### Which of the crystals of space group Immm comes closest to the wanted Fermi velocity

The question here is which of 16 crystals of space group Immm has a Fermi velocity of 2.7 ×10⁵ m/s, within 0.4 ×10⁵ m/s, where the Fermi velocity is calculated with PBEsol in VASP one candidate at a time.

Earlier calculations already give the mean nearest-neighbour distance of each candidate, as listed in the table below.

| candidate | mean nearest-neighbour distance (Å) |
|---|---|
| Pt2W | 2.72 |
| Cu2Pt | 2.59 |
| Al2Cd | 2.88 |
| AlRu3 | 2.51 |
| TiVSi2 | 2.52 |
| GaBSbAs | 2.52 |
| VNi2 | 2.49 |
| W2Mo | 2.64 |
| Ni2Mo | 2.52 |
| VCu2 | 2.44 |
| Ag2Mo | 2.67 |
| CoIr2 | 2.59 |
| VPd2 | 2.66 |
| NbPt2 | 2.78 |
| InSb | 3.01 |
| InBi | 3.10 |

Earlier results for crystals of space group Immm show that those with a larger mean nearest-neighbour distance mostly have a higher Fermi velocity, and this guides which candidate to try next. The search begins with W2Mo, at 6.3 ×10⁵ m/s. Because the result is too high, we choose VCu2 next, whose mean nearest-neighbour distance of 2.44 Å is smaller. Its value is 2.6 ×10⁵ m/s. With this result the search is complete, as this crystal is the one we set out to find.